Finding a crystal with a chosen Young's modulus among crystals of space group P-1 that contain bromine

Using rVV10 calculations in the unnamed code, one crystal at a time, we look among 8 crystals of space group P-1 that contain bromine for a Young's modulus of 16.3 GPa, within 0.3 GPa. We start from what earlier calculations have already established, namely the formation energy of each candidate, given in the table that follows.

| candidate | formation energy (eV/atom) |
|---|---|
| SiH22C16Br6N2F2 | -0.37 |
| HgH4C3Br2N | -0.28 |
| H7C14BrN2 | -0.01 |
| SnH22C16Br6N2F2 | -0.38 |
| H2C9S2Br2N2 | 0.04 |
| PbH22C16Br6N2F2 | -0.36 |
| SnAs2H22C16Br6F2 | -0.30 |
| C4S3Br4 | 0.02 |

Among crystals of space group P-1 that contain bromine, earlier results show that a higher formation energy mostly goes with a higher Young's modulus. This trend helps us decide which candidate to try next.

For SnAs2H22C16Br6F2, our first candidate, the result is 10.5 GPa.

The value lies below the target, so the next candidate should have a higher formation energy. We take H7C14BrN2, with -0.01 eV/atom, and obtain 15.0 GPa.

We are below the target and therefore move to a higher formation energy. For H2C9S2Br2N2, at 0.04 eV/atom, we find 21.6 GPa.

A straight line through the last two results puts the target at a formation energy of about 0.00 eV/atom. Of the candidates left, C4S3Br4 comes nearest with 0.02 eV/atom, and it gives 16.3 GPa.

The result meets the condition, so this is the crystal sought, found after four runs.